**Screening crystals of four elements for a target formation energy**

The goal was to identify which of 13 crystals of four elements has a formation energy of −0.86 eV/atom to within 0.07 eV/atom. For this purpose, the formation energy was calculated with PBE in VASP, one candidate after another. For each candidate, the mean nearest-neighbour distance obtained in earlier calculations is given in the table below.

| candidate | structure | mean nearest-neighbour distance (Å) |
|---|---|---|
| TaNb2CN2 | Cm | 2.236 |
| MgIn4CdS8 | F-43m | 2.564 |
| GaInSbP | I-4m2 | 2.566 |
| Mg3Cd4Se5S2 | R3m | 2.586 |
| La3MnAl2O9 | P4/mmm | 2.068 |
| Zn3CdTe2Se2 | Cmm2 | 2.581 |
| FeNi9PdPt | P4mm | 2.521 |
| La2Ga4FeNi | Amm2 | 2.659 |
| Zn3Cd4Te6Se | R3m | 2.717 |
| Sr2RuSnO6 | C2/m | 2.120 |
| Al3SbPN | P3m1 | 2.194 |
| BaSrRu2O6 | P4/mmm | 2.160 |
| LiCu2SbI6 | P4/m | 2.971 |

Since earlier results for crystals of four elements show that a higher formation energy is mostly found where the mean nearest-neighbour distance is larger, the search was directed accordingly. The first candidate, GaInSbP, gives a formation energy of −0.15 eV/atom. The value exceeds the target, and we therefore selected TaNb2CN2, whose mean nearest-neighbour distance of 2.236 Å is smaller. Its calculation gives −0.88 eV/atom. The crystal thus meets the target of −0.86 eV/atom within the tolerance and is the one the search was aimed at.